Finding the strain along [0001] under uniaxial stress that gives Mn3Fe3Ge2 (P-6m2) the wanted volume per atom

The question here is at which strain along [0001] under uniaxial stress the volume per atom of Mn3Fe3Ge2 (P-6m2) reaches 12.008 Å³, within 0.001 Å³. I answer it with calculations using CHGNet 0.3.0 in the chgnet package. Runs are possible only at the following settings: -4.5, -3, -1.5 and 0 %.

The run at 0 % comes out at 12.011 Å³. The value so far is too high. Since stretching a crystal usually gives it more volume, the next run moves to -3 %, which gives 11.969 Å³. The results at -3 % and 0 % bracket the target. A run at -1.5 %, between the two, gives 12.008 Å³. The target of 12.008 Å³ is now met within the tolerance, so the search ends after three runs.